We search for the thickness of a hydrogen-capped film with (001) faces that brings the band gap of Si (diamond) to 1.420 eV, within 0.050 eV, using HSE06@PBE calculations in GPAW. All structures had been relaxed with PBEsol before these calculations. The available settings are limited to 5.4, 10.9, 16.3 and 21.7 Å.

A first run at 16.3 Å gives 1.520 eV. Since the value is too high and one point gives no direction, 10.9 Å is tried next, giving 1.818 eV. The direction was wrong. A run on the other side, at 21.7 Å, gives 1.394 eV. This is within tolerance of the target, 1.420 eV, and the search ends after three runs.